Here we look for the strain along [001] under uniaxial stress at which the mean nearest-neighbour distance of YC2 (I4/mmm) equals 1.6394 Å, within 0.0020 Å, based on PBEsol calculations in the unnamed plane-wave code. Runs are available only at the following settings: -3, -2, -1 and 0 %.

The search starts at 0 %, which gives 1.6747 Å.

The value so far is too high. Since stretching a crystal usually moves its atoms apart, the next setting to try is -1 %, and it gives 1.6630 Å.

Drawing a straight line through the last two results puts the target near -3.0 %. The closest setting on offer is -3 %, and it gives 1.6391 Å.

The result lies within the tolerance, and the search is finished.

All runs from this section are collected below, in the order in which they were made.

| strain (%) | mean nearest-neighbour distance (Å) |
|---|---|
| 0 | 1.6747 |
| -1 | 1.6630 |
| -3 | 1.6391 |